**Selection of a crystal with a chosen transverse speed of sound from crystals of the Cu3Au type**

The goal is a crystal with a transverse speed of sound of 3.81 km/s, within 0.09 km/s, from among 11 crystals of the Cu3Au type. Each candidate is computed separately using PBEsol in GPAW.

The mean nearest-neighbour distance of each candidate is known from earlier calculations and is listed below.

```
candidate  mean nearest-neighbour distance (Å)
Cu3Ge                                     2.59
NiW3                                      2.73
Ni3Si                                     2.45
Zn3W                                      2.69
CuAu3                                     2.83
VPd3                                      2.72
TaCo3                                     2.54
TiCo3                                     2.51
MgAu3                                     2.89
Ni3Cu                                     2.47
Ni3Pt                                     2.55
```

For crystals of the Cu3Au type, earlier results indicate that the transverse speed of sound is mostly lower where the mean nearest-neighbour distance is larger. This serves as a guide.

For the first candidate, VPd3, the calculated transverse speed of sound is 3.01 km/s.

The value lies below the target. Next comes Cu3Ge, which has a smaller mean nearest-neighbour distance, namely 2.59 Å, and gives 2.35 km/s.

The result for Cu3Ge moved away from the target, against the rule of thumb. The mean nearest-neighbour distance is evidently not all that counts. The search continues. A value below the target calls for a smaller mean nearest-neighbour distance. The choice is Ni3Cu, whose mean nearest-neighbour distance is 2.47 Å, and its result is 3.14 km/s.

A value below the target calls for a smaller mean nearest-neighbour distance. The choice is Ni3Si, whose mean nearest-neighbour distance is 2.45 Å, and its result is 3.81 km/s.

The target was 3.81 km/s. This crystal meets it within the tolerance, so the search stops here.